The question is which strain along [001] under uniaxial stress brings the density of IrWO6 (P4/mmm) to 7.127 g/cm³, within 0.010 g/cm³. Calculations with PBEsol in VASP 6.6.1 answer it. The available settings are -2.4, -1.2, 0, +1.2 and +2.4 %. No others can be run.

Starting at 0 % yields 7.276 g/cm³.

So far the result is too high. Since stretching a crystal usually lowers its density, the next setting is +2.4 %. It gave 7.130 g/cm³.

This meets the target of 7.127 g/cm³ within the tolerance. The search stops after two runs.